Calculations with LDA in SIESTA are used to find the pressure at which the lattice parameter c of Au4NCl (I-4m2) equals 4.3182 Å to within 0.0100 Å. The search is confined to 0, 4, 8 and 16 GPa, since runs are possible at these settings only.

The first run, at 16 GPa, gives 4.1067 Å. The result so far is too low, and pressure usually shortens the lattice parameters. On that basis the search continues with 4 GPa, which returns 4.2653 Å.

The last two runs, joined by a straight line, point to roughly 0.0 GPa. Run at 0 GPa: 4.3163 Å. That meets the target of 4.3182 Å within the set tolerance, so no further runs are needed.